# Screening crystals that contain silicon by minimum direct gap

There are 12 candidates, all crystals that contain silicon. The goal is a minimum direct gap of 3.13 eV, with a tolerance of 0.20 eV. Calculations use HSE06 in VASP, one crystal at a time. These calculations start from structures relaxed with PBEsol.

Below, each candidate appears with its known mean atomic mass.

```
candidate	mean atomic mass (u)
SiO2 (I4_1/amd)	20.0
Si4GeC3 (P6_3mc)	27.6
TiSi2O6 (C222)	22.2
SiSn3O8 (C2/m)	42.7
ZnAl6SiN8 (Pm)	23.0
Si5Ge (P-3m1)	35.5
Si4GeC5 (I-4)	24.5
ZrHfSiSnO8 (Pmmm)	45.4
SiGe2 (Imm2)	57.8
ZrSi2GeO8 (Cmm2)	29.0
Si5SnN8 (I-4)	26.5
GeSiC2 (P3m1)	31.2
```

Earlier results cover crystals that contain silicon. In these, the minimum direct gap is mostly smaller where the mean atomic mass is higher. The search uses this as a guide.

First up: Si5Ge, with a calculated minimum direct gap of 1.50 eV.

This undershoots. The search turns to Si4GeC3, whose mean atomic mass is lower at 27.6 u. The result is 0.64 eV.

The result for Si4GeC3 moved away from the target. This goes against the rule of thumb. The mean atomic mass alone does not decide the outcome. As the result is too low, the search moves to a lower mean atomic mass, choosing SiO2 (20.0 u). This gives 8.93 eV.

By a linear estimate, the target lies near a mean atomic mass of 25.3 u. The next candidate is Si4GeC5 (24.5 u), the closest left. It gives 2.99 eV.

This is the crystal sought. The search ends.